## Search over pressure for a set volume per atom in Al2CoRu (P4/mmm)

For Al2CoRu (P4/mmm), the question is which pressure gives a volume per atom of 12.11 Å³, to within 0.02 Å³. It is answered with PBEsol calculations in VASP. Runs can be performed only at 0, 3, 6 and 9 GPa.

At 6 GPa, the first result is 11.95 Å³.

With the result too low and given that pressure lowers the volume per atom, the search moves to 0 GPa: 12.29 Å³.

A linear estimate from the last two runs puts the target near 3.2 GPa. The closest setting available, 3 GPa, gives 12.11 Å³.

That is close enough to 12.11 Å³, and the search finishes here.

The table below gives every run, in chronological order.

```
pressure (GPa),volume per atom (Å³)
6,11.95
0,12.29
3,12.11
```